## A target ionisation energy among films that contain phosphorus

Among 15 films that contain phosphorus, we look for one with an ionisation energy of 4.688 eV, to within 0.040 eV. Candidates are calculated one after another with PBEsol in GPAW 26.7.0. Previous calculations provide the mean nearest-neighbour distance of all candidates. They are collected in the following table.

| candidate | crystal structure | film | mean nearest-neighbour distance (Å) |
|---|---|---|---|
| CsTlP2S6(100) | Imm2 | 7.1 Å | 2.2811 |
| Cd4SbPCl2(11-20) | – | 9 Å, Sb at the surface | 2.5370 |
| InBP2(11-20) | P3m1 | 3.6 Å | 2.0291 |
| In4AsPN2(100) | – | 8 Å, As at the surface | 2.2197 |
| Al3As2P(010) | Cc | 17.9 Å | 2.3914 |
| AlInP2(11-20) | P3m1 | 4.0 Å | 2.3527 |
| CdGeP2(110) | I-42d | 4.0 Å | 2.3127 |
| BPS4(100) | I-4 | 7.9 Å | 1.9354 |
| AlInSbP(11-20) | P3m1 | 8.5 Å | 2.4627 |
| In2SbP(11-20) | P3m1 | 8.7 Å | 2.5897 |
| NaLi5P2(11-20) | P3m1 | 4.3 Å | 2.4679 |
| Al2InP3(11-20) | P3m1 | 5.9 Å | 2.3734 |
| Cd2PI(11-20) | P3m1 | 6.5 Å | 2.5516 |
| ZnGeAsP(11-20) | R3m | 7.8 Å | 2.3160 |
| TlSbPBr(11-20) | R3m | 4.0 Å | 2.6885 |

Within films that contain phosphorus, earlier results show that candidates with a larger mean nearest-neighbour distance mostly have a lower ionisation energy. The next candidate is chosen accordingly.

We start with Cd2PI(11-20). The result is 5.418 eV. To lower the result, TlSbPBr(11-20) is taken next, with a larger mean nearest-neighbour distance of 2.6885 Å. It gives 4.697 eV. This is the crystal that was looked for. The search took two runs.